Control of band gap in HfSiC2 (P6_3mc) by biaxial strain in the (0001) plane

The aim is to find the biaxial strain in the (0001) plane at which HfSiC2 (P6_3mc) has a band gap of 1.449 eV, within 0.030 eV. The band gap is calculated with r2SCAN in the unnamed code. The crystal structures were relaxed beforehand with PBEsol. Calculations are available only at -1.6, -0.8, 0, +0.8 and +1.6 %.

At -1.6 %, the first run yields 1.023 eV.

With the extreme setting already giving too low a value, only settings in one direction are left to test. Next is -0.8 %, with a result of 1.158 eV.

Drawing a straight line through the last two results gives about +0.92 % for the target. We use +0.8 %, the nearest available setting, and obtain 1.440 eV.

This meets the target of 1.449 eV within the tolerance, and no further runs are needed.